This study identifies, by calculation, the biaxial strain in the (001) plane required for the c-axis product of resistivity and mean free path of Sn (I4_1/amd) to equal 9.63 ×10⁻¹⁶ Ω m² within 0.05 ×10⁻¹⁶ Ω m². All runs use r2SCAN as implemented in the unnamed plane-wave code. The search is restricted to the discrete settings -1, 0, +1 and +2 %.

The first calculation, at +2 %, gives 9.99 ×10⁻¹⁶ Ω m². With the extreme setting yielding an excessive value in the first run, the remaining candidates all lie on a single side. The subsequent calculation at +1 % returns 9.74 ×10⁻¹⁶ Ω m². Moving further in the same direction, to 0 %, is required, as the last step did not go far enough. The result is 9.49 ×10⁻¹⁶ Ω m². The target of 9.63 ×10⁻¹⁶ Ω m² lies between the results for the adjacent settings 0 % and +1 %, yet neither falls within the tolerance. The closer of the two is +1 %, at 9.74 ×10⁻¹⁶ Ω m², and linear interpolation places the target at approximately +0.6 %.